Screening of crystals of space group P-6m2 for a chosen transverse speed of sound

Using MACE 0.3.16 with MACE-MPA-0, the transverse speed of sound was computed candidate by candidate to find which of 13 crystals of space group P-6m2 comes to 1.88 km/s within 0.10 km/s. Listed below is the mean nearest-neighbour distance for each candidate, as known from earlier calculations.

```
candidate  mean nearest-neighbour distance (Å)
TlAgTe                                    3.06
MgScAu6                                   2.93
Mo2AsP                                    2.46
CoRu2Mo                                   2.60
Zn4Bi3Sb                                  2.79
AlGaIn2O6                                 1.98
CaCdAsCl                                  2.71
Ru7Si4                                    2.42
Nb2WCN2                                   2.19
Nb2P3                                     2.35
TiNb4C2N3                                 2.23
NdGaGe                                    2.72
Al2InCuO4                                 1.96
```

Among crystals of space group P-6m2, a larger mean nearest-neighbour distance has mostly gone with a lower transverse speed of sound in earlier results, and the choice of candidates follows this trend. Calculation starts with Nb2WCN2, which gives 3.23 km/s. As the value is above the target, CoRu2Mo is chosen next for its larger mean nearest-neighbour distance of 2.60 Å, and it gives 3.12 km/s. The value lies above the target. The search therefore moves to MgScAu6, whose mean nearest-neighbour distance of 2.93 Å is larger, and obtains 1.45 km/s. Joining the last two results by a straight line gives an estimated mean nearest-neighbour distance of about 2.85 Å, and Zn4Bi3Sb, with 2.79 Å, is the closest candidate left. Its result is 1.02 km/s. Against the expectation from the mean nearest-neighbour distance, Zn4Bi3Sb moves the result away from the target, showing that other factors matter as well. Since the value is below the target, the next choice is CaCdAsCl, whose mean nearest-neighbour distance is smaller at 2.71 Å. The result is 1.85 km/s. The search thus ends with this crystal, which meets the target within the tolerance.